## Finding the pressure that gives Hf4CN3 (I4/mmm) a chosen lattice parameter a

Suppose we want the lattice parameter a of Hf4CN3 (I4/mmm) to be 4.500 Å, within 0.004 Å. At which pressure does this happen? We find out through calculations with r2SCAN, run in VASP 6.6.1. Only 0, 4, 8, 12 and 16 GPa are available as settings for the runs, and any answer must be chosen from among them.

We begin with a first run at 16 GPa, which gives 4.462 Å.

With a value that is too low, we can use what physics tells us to pick the next setting. In this case pressure usually shortens the lattice parameters, which points toward 12 GPa, and that setting gives 4.479 Å.

From a linear estimate based on the latest two runs, the target should be reached at about 7.1 GPa. We choose 8 GPa as the nearest setting and obtain 4.498 Å.

That result is close enough to the target, 4.500 Å, and the search ends after three runs.